Searching crystals that contain zinc for a target product of resistivity and mean free path

Which of these 14 crystals that contain zinc comes to a product of resistivity and mean free path of 8.087 ×10⁻¹⁶ Ω m², within 0.500 ×10⁻¹⁶ Ω m²? Each is calculated in turn with PBEsol using the unnamed plane-wave code. Earlier calculations give the volume per atom of each candidate:

```
candidate,volume per atom (Å³)
Li2ZnAl (F-43m),14.49
Sr3ZnO (Pm-3m),26.52
LaZn5 (P6/mmm),17.39
ZnPt (CsCl type),13.95
Sc3ZnO (Pm-3m),16.03
ZnAu (CsCl type),15.31
LiZnGe (P6_3mc),15.82
ZnNiSb (half-Heusler),16.72
Zn2CdCu (P4/mmm),14.68
Zn2CuAg (P4/mmm),13.72
MgZn2Cu (P4/mmm),14.57
HfZn2 (cubic Laves),15.76
Y3Zn2Cu (P4/mmm),21.20
Zn3In2 (R-3m),19.97
```

The choice of candidate follows a pattern seen earlier for crystals that contain zinc. Where the volume per atom is larger, the product of resistivity and mean free path is mostly larger as well. Starting with HfZn2, we obtain a product of resistivity and mean free path of 9.342 ×10⁻¹⁶ Ω m². To lower the result, we choose Zn2CdCu, whose volume per atom of 14.68 Å³ is smaller. The calculation gives 10.710 ×10⁻¹⁶ Ω m². The calculation for Zn2CdCu moved away from the target. The volume per atom is therefore not the only guide, but the search goes on. To lower the result, we choose Zn2CuAg, whose volume per atom of 13.72 Å³ is smaller. The calculation gives 8.052 ×10⁻¹⁶ Ω m². That settles the search: this crystal is the one wanted.